## The band gap of MgGeN2 (P3m1) as a function of biaxial strain in the (0001) plane

At what biaxial strain in the (0001) plane would the band gap of MgGeN2 (P3m1) reach 1.810 eV, within 0.030 eV? Calculations with PBE0 in VASP 6.6.1 were used to find out. The atomic positions and cells came from an earlier relaxation with PBEsol. Only a fixed set of settings was available for the simulations: 0, +1, +2 and +3 %.

The search began at 0 %, which gave 2.155 eV.

An extreme setting opened the search and produced a value above the target. The next step therefore went the only way left, to +2 %, where the result was 1.886 eV.

Drawing a straight line through the two latest results suggested about +2.6 %. The nearest setting, +3 %, gave 1.750 eV.

No setting hit the mark. The neighbours +2 % and +3 % bracketed 1.810 eV, yet both missed by more than the tolerance allowed. Of the two, +3 % came closest, with 1.750 eV, and a straight line through both results crossed the target near +2.6 %.